Tuning the maximum zone-centre vibration frequency of Sn (diamond) by varying the share of Sn replaced by Si

Runs with PBEsol in VASP 6.6.1 were used to locate the share of Sn replaced by Si at which the maximum zone-centre vibration frequency of Sn (diamond) equals 473.9 cm⁻¹ to within 10.0 cm⁻¹. Only 0, 37.5, 50, 87.5 and 100 % are available as settings for the runs.

Starting at 50 %, the result is 343.2 cm⁻¹. That is too low, and one run does not show which way to go, so the second run is at 0 %. It gives 181.9 cm⁻¹. Drawing a straight line through the last two results gives roughly 91 %. The next run is at 87.5 %, the nearest available setting, and gives 475.1 cm⁻¹. That is within the tolerance, so the search stops here.